We seek the pressure at which ScGaIn2N4 (P3m1) has a minimum direct gap of 2.10 eV, within 0.01 eV. The answer comes from HSE06 calculations in VASP. All structures were first relaxed with PBE. The calculations here used those structures. Only the settings 0, 2.5, 5, 7.5 and 10 GPa are available for runs.

We start at 2.5 GPa. The result is 1.90 eV.

This value is too low. With only one run, the direction is open. A second run at 0 GPa gives 1.82 eV.

That step made things worse. The next run is on the other side, at 5 GPa, and gives 1.98 eV.

The direction was right, the step too short. A run at 10 GPa goes further and gives 2.10 eV.

This is within the tolerance, and the search ends.